**Adjusting the pressure to reach a set shortest interatomic distance in PbS (zinc blende)**

We sought the pressure at which the shortest interatomic distance of PbS (zinc blende) reaches 2.814 Å to within 0.004 Å, using PBEsol calculations in the unnamed plane-wave code. Runs are available at -2, -1, 0, 0.3, 0.7, 1.5, 3, 5, 7.5 and 10 GPa and at no other settings.

We began at 0 GPa, which yielded 2.833 Å.
The value obtained so far was too high. Since pressure usually brings the atoms closer together, the next run used 3 GPa, which gave 2.771 Å.
From a linear estimate through the last two runs, the target should be reached at roughly 0.92 GPa. At 0.7 GPa, the closest accessible setting, the value was 2.817 Å.
With this value inside the tolerance, the search was concluded.